We look for the biaxial strain in the (0001) plane that brings the strain normal to the plane of BiFeO3 (R3c) to 0.90 %, with a tolerance of 0.10 %. The calculations use PBEsol as implemented in VASP. The calculations are limited to a fixed set of settings, namely -1, -0.5, +0.5 and +1 %.

At +1 %, the starting point, the result is -0.89 %.

So far the value is too low. Since a crystal that is stretched in a plane usually gets thinner across it, the next run moves to the side that this points to, with -0.5 %, and gives 0.59 %.

A linear estimate from the last two results puts the target near -0.81 %. We therefore run at -1 %, the closest available setting, and obtain 1.13 %.

The search ends without a setting that meets the tolerance. The target of 0.90 % lies between the results for -1 % and -0.5 %, two neighbouring settings, but neither is close enough. The nearer of the two is -1 %, with 1.13 %, and a straight line between the two results reaches the target at about -0.79 %.